The question here is which biaxial strain in the (001) plane gives Zn2TeS (P-4m2) a phonon-limited hole mobility at 300 K of 117.2 cm²/(V s), within 4.0 cm²/(V s). It is answered by a series of PBEsol calculations in Quantum ESPRESSO. The mobility also draws on other calculations: HSE06 bands from VASP, and GGA electron–phonon couplings from Quantum ESPRESSO. Calculations are available only at the settings -1.5, 0, +1.5 and +3 %.

The search begins at −1.5 %, where the result is 206.7 cm²/(V s). First run: extreme setting, value too high. Only the settings on one side remain, so 0 % comes next. Result: 184.6 cm²/(V s).

The last run came closer but fell short, so the setting is moved further, to +3 %. This gives 120.0 cm²/(V s). The result falls within the tolerance, which ends the search after three runs.